### Which of the crystals that contain silicon has the wanted mean nearest-neighbour distance

You want to know which of 16 crystals that contain silicon comes to a mean nearest-neighbour distance of 1.709 Å, give or take 0.040 Å. I work through them one at a time with PBE in SIESTA. Here is the known mean atomic mass of every candidate.

```json
[
  {"candidate": "SiCO4 (P6_3)", "mean atomic mass (u)": 17.3},
  {"candidate": "PdPtSi2 (P2_1/m)", "mean atomic mass (u)": 89.4},
  {"candidate": "Ti3VSi4 (Pmmm)", "mean atomic mass (u)": 38.4},
  {"candidate": "NbSi2 (P6_222)", "mean atomic mass (u)": 49.7},
  {"candidate": "ZrTiSi2O8 (I-4m2)", "mean atomic mass (u)": 26.9},
  {"candidate": "SiGeO4 (I-4)", "mean atomic mass (u)": 27.5},
  {"candidate": "Si5GeSn2 (Pm)", "mean atomic mass (u)": 56.3},
  {"candidate": "NiRuSiGe (P2_1/m)", "mean atomic mass (u)": 65.1},
  {"candidate": "CoPt3Si4 (I4mm)", "mean atomic mass (u)": 94.6},
  {"candidate": "Si6GeSn3 (R3m)", "mean atomic mass (u)": 59.7},
  {"candidate": "VNiSi4 (R-3m)", "mean atomic mass (u)": 37.0},
  {"candidate": "NiPdSi2 (Pmm2)", "mean atomic mass (u)": 55.3},
  {"candidate": "NiIrSiGe (P4mm)", "mean atomic mass (u)": 87.9},
  {"candidate": "Sc2Ga2SiO8 (C2/m)", "mean atomic mass (u)": 29.6},
  {"candidate": "SiC (Amm2)", "mean atomic mass (u)": 20.0},
  {"candidate": "Hf3W4Si5 (Cm)", "mean atomic mass (u)": 117.6}
]
```

Earlier results for crystals that contain silicon show that those with a higher mean atomic mass mostly have a larger mean nearest-neighbour distance, and I use that to guide the choice.

First comes Si5GeSn2. Its mean nearest-neighbour distance is 2.436 Å.

The value is too high. Next is SiCO4, with a lower mean atomic mass of 17.3 u, and it gives 1.428 Å.

A straight line through the last two results puts the target at a mean atomic mass of about 28.2 u. Of the crystals left, SiGeO4 comes nearest (27.5 u), and it gives 1.675 Å.

This meets the target 1.709 Å within the tolerance, and the search ends with this crystal.